At which pressure does the band gap of Sn2TeS3 (C2) come to 2.40 eV, to within 0.03 eV? This question is addressed through GLLB-SC calculations carried out in GPAW. Before the present calculations, r2SCAN had been used to relax the crystal structures. Calculations can be carried out only at the following settings: 0, 0.5, 1 and 1.5 GPa.

The initial run was made at 0 GPa and produced 2.81 eV.

The first run used the setting at one end of the range, and its value came out too high. That leaves only the settings on one side, so 1 GPa is tried next. It gives 2.42 eV. This lies within the tolerance of the target, and the search is concluded after two runs.